On the choice of pressure for a given minimum direct gap of Na2HgO2 (I4/mmm)

The aim is to find the pressure at which the minimum direct gap of Na2HgO2 (I4/mmm) reaches 1.544 eV, within 0.020 eV. This is determined by a series of PBEsol calculations in VASP 6.6.1. Calculations are available only at the following settings: 0, 2.5, 5 and 7.5 GPa.

Starting at 0 GPa, one obtains 1.816 eV. The first run used the extreme setting, and the value it gave is too high. Only settings on one side of the range remain, so 2.5 GPa is tried next. It gives 1.696 eV. A linear estimate from the two latest runs gives approximately 5.7 GPa. The nearest available setting is 5 GPa, where the result is 1.596 eV. The previous step went the right way without going far enough. A run at 7.5 GPa, beyond it, yields 1.509 eV. The settings 5 GPa and 7.5 GPa are neighbours, and the target of 1.544 eV lies between their results, but neither result is within the tolerance. The closer of the two is 7.5 GPa, with 1.509 eV. A linear interpolation between them reaches the target at about 6.5 GPa.